The aim is to find, among 14 crystals that contain nitrogen, a crystal whose elastic constant C33 is 491.4 GPa within 20.0 GPa. We use PET-OMat-S in UPET and calculate one candidate at a time. The formation energy of each candidate is known from previous calculations and is given in the table.

| candidate | formation energy (eV/atom) |
|---|---|
| HfTi2N3 (I4/mmm) | -1.7835 |
| Ti2BrN (P-6m2) | -0.9222 |
| TiTaN2 (P-6) | -1.3505 |
| AlGa2AsN2 (P3m1) | -0.2861 |
| ZrNb5CN5 (P3m1) | -1.0564 |
| MgSc2N (P6_3/mmc) | -0.9949 |
| NbAl2Mo3N6 (P3m1) | -0.6777 |
| ZrNb4AlN6 (P3m1) | -1.0903 |
| Ti2VCN2 (P3m1) | -1.2992 |
| InBPN (R3m) | -0.1943 |
| Y3Al2GaN6 (P3m1) | -1.1512 |
| Li2AgN (P4/mmm) | -0.1612 |
| VPbAsN (P3m1) | -0.1478 |
| GaB2PN2 (I-4m2) | -0.3177 |

In earlier results for crystals that contain nitrogen, a higher formation energy usually came with a lower elastic constant C33. The search makes use of this. We start with GaB2PN2, which gives 390.2 GPa. Since the value is too low, we move to Ti2BrN, which has a lower formation energy (-0.9222 eV/atom). The result is 272.8 GPa. This goes against the rule of thumb, since Ti2BrN moved away from the target. The formation energy is clearly not the only factor, and the search goes on. Since the value is too low, we move to HfTi2N3, which has a lower formation energy (-1.7835 eV/atom). The result is 488.9 GPa. The search ends here, since this crystal is the one sought.